# Dependence of the band gap of WMoSe2S2 (P-6m2) on biaxial strain in the (0001) plane

At which biaxial strain in the (0001) plane does the band gap of WMoSe2S2 (P-6m2) equal 1.26 eV, within 0.02 eV? G0W0@PBE calculations in VASP are used to answer this. The geometries were taken from earlier relaxations with PBE+D3(BJ). Runs are available at -1, -0.5, 0, +0.5 and +1 % and at no intermediate or further settings.

The run at 0 % is the first and gives 1.06 eV. Because the value is too low and one point does not give the direction, the next run is at +1 %. The result is 0.89 eV.

The straight line through the two most recent results crosses the target at about −1.18 %. At −1 %, the nearest setting available, the result is 1.26 eV. Since this is close enough to 1.26 eV, the search is complete.